Searching crystals of three elements for a given volume per atom

Which of 9 crystals of three elements has a volume per atom of 23.61 Å³, within 0.50 Å³? To answer this, the candidates are calculated one at a time with r2SCAN+D3(BJ)-ATM in the unnamed plane-wave code.

The table lists each candidate with its mean atomic mass, which is already known.

```
candidate  structure  mean atomic mass (u)
AlCuO2          P3m1                 30.63
Zr3NbN4       P4/mmm                 52.83
LiAuO         I4/mmm                 73.30
NaNdS2          R-3m                 57.84
GaCuO2      P6_3/mmc                 41.32
Al2SbAs         P3m1                 62.66
GeSeS           P3m1                 61.22
MgSiAs2        I-42d                 50.56
SbI3F8           P-1                 54.54
```

For crystals of three elements, a higher mean atomic mass mostly goes with a larger volume per atom. The search uses this as a guide.

The first candidate is SbI3F8. Its volume per atom comes out as 21.89 Å³.

Since this is too low, NaNdS2 is chosen next. Its mean atomic mass, 57.84 u, is higher. It gives 23.78 Å³.

This crystal is the one sought. The search took two runs.